### Reaching a set density in YScO3 (P2/m) by adjusting the biaxial strain in the (001) plane

At which biaxial strain in the (001) plane does the density of YScO3 (P2/m) come to 4.739 g/cm³, within 0.004 g/cm³? Calculations with PBE in VASP answer this. The data set covers -1, -0.5, 0, +0.5 and +1 % and no intermediate settings.

First, at +0.5 %: 4.763 g/cm³. The value so far is too high. Since stretching a crystal usually lowers its density, the next run uses +1 %, which gives 4.739 g/cm³. This is within the tolerance, so the search ends here.